The aim is to find the strain along [100] under uniaxial stress that brings the volume per atom of Ta4Nb4As3P5 (Pm) to 16.622 Å³, with a tolerance of 0.007 Å³. Runs were done with PBE in GPAW 26.7.0. Only a fixed set of settings can be used for the runs, namely -0.8, 0, +0.8 and +1.6 %.

Starting at 0 %, the result is 16.576 Å³.
The value so far is too low. Since stretching a crystal usually gives it more volume, the next run uses +0.8 %, which gives 16.624 Å³.
That lies within the tolerance, and no further runs were needed.
An interpolation between the calculated points places exactly 16.622 Å³ at roughly +0.767 %.